Calculations with PBEsol in GPAW are used to locate the share of Pt replaced by Pd at which FeCoNiPt (Pm) has a formation energy of −0.05 eV/atom, within 0.01 eV/atom. Calculations are available only at 0, 33.3, 66.7 and 100 %.

The search starts at 66.7 %, where the result is 0.00 eV/atom.

Since the result is too high and its dependence on the setting is not yet known, a second run follows at 33.3 %. It yields −0.03 eV/atom.

A linear estimate from the last two runs places the target near 11 %. The closest setting that can be used is 0 %, and it yields −0.05 eV/atom.

With this result inside the tolerance, the search is complete.